Sought: the thickness of a film with (101) faces at which PtRh (P4/mmm) has a mean nearest-neighbour distance of 2.7309 Å, within 0.0010 Å. Calculated with PBE in the unnamed plane-wave code. Runs are possible only at the following settings: 6.8, 11.3, 15.8 and 20.3 Å.

At 20.3 Å the result is 2.7384 Å.

Because the first run, at the end of the range, already came out too high, the search moves to the remaining side and continues with 15.8 Å: 2.7358 Å.

The last step went the right way but not far enough. At 6.8 Å the result is 2.7185 Å.

The target lies between the results at 6.8 Å and 15.8 Å, so 11.3 Å is next. It gives 2.7316 Å.

The result is within the tolerance, and the search stops.